Screening of crystals of four elements for a given Young's modulus

Calculations with PET-MAD-S 1.6 in UPET are used to find which of 11 crystals of four elements has a Young's modulus of 63.75 GPa to within 9.00 GPa, treating one candidate at a time.

The table below lists the mean nearest-neighbour distance of each candidate, as obtained in earlier calculations.

| candidate | structure | mean nearest-neighbour distance (Å) |
|---|---|---|
| Ti2MoSi2C5 | R3m | 1.94 |
| Mg2Cd3Te4S | Cm | 2.70 |
| Al2In3Sb3As2 | R3m | 2.63 |
| Ti2V2Si3Ge | Pmm2 | 2.49 |
| AlGa4InN6 | Cm | 1.94 |
| Na4WMoO8 | F-43m | 1.95 |
| AlGa3Sb2P2 | Amm2 | 2.47 |
| InBAsP | P3m1 | 2.15 |
| Al3Ga3AsP5 | Pmm2 | 2.37 |
| Cs2PdPt2S4 | C2/m | 2.65 |
| VMoSi3Ge | Amm2 | 2.58 |

For crystals of four elements, the Young's modulus is mostly lower where the mean nearest-neighbour distance is larger, according to earlier results. This relation informs the selection.

1. The first calculation concerns Cs2PdPt2S4. Its Young's modulus comes out at 28.71 GPa.
2. As the value is too low, a candidate with a smaller mean nearest-neighbour distance is selected, namely VMoSi3Ge, with 2.58 Å. Its result is 364.63 GPa.
3. A linear estimate through the last two points indicates a mean nearest-neighbour distance of about 2.64 Å for the target. The remaining candidate nearest to this is Al2In3Sb3As2, at 2.63 Å, which gives 63.81 GPa.

The result matches the target of 63.75 GPa within the tolerance, so this crystal is the one sought, found after three runs.